### Matching a wanted shear modulus within crystals that contain carbon

PET-MAD-S 1.6 calculations in UPET, one candidate at a time, are used to find which of 9 crystals that contain carbon has a shear modulus of 45.92 GPa to within 5.00 GPa. The candidates and their formation energies, as found in earlier calculations, are as follows.

| candidate | formation energy (eV/atom) |
|---|---|
| Zr2Nb2C3N (R-3m) | -1.0017 |
| TiTa5C6 (C2/m) | -0.8076 |
| Nb2V2CN3 (Cmmm) | -1.0339 |
| TiAlWC (R3m) | -0.4595 |
| NbV3C2N2 (Pmm2) | -0.8610 |
| ZrHfCN (P4/mmm) | -1.5678 |
| TiWCN (R3m) | -0.7699 |
| GeSn4C (Imm2) | 0.5080 |
| Hf3Ti3CN5 (P2/m) | -1.8189 |

Among crystals that contain carbon, a higher formation energy has mostly gone with a lower shear modulus in earlier results. The search uses this to pick candidates.

Run 1, ZrHfCN: 159.98 GPa.

Above target. Next is GeSn4C, with a higher formation energy of 0.5080 eV/atom: 23.86 GPa.

The result is too low. Moving to a lower formation energy, TiAlWC at -0.4595 eV/atom gives 92.97 GPa.

Outcome of the search: no match. By the guiding rule and the data, the wanted formation energy lies between -0.4595 eV/atom and 0.5080 eV/atom, and no untried candidate has a value between these two. Runs made: three runs. Closest value: 23.86 GPa, for GeSn4C.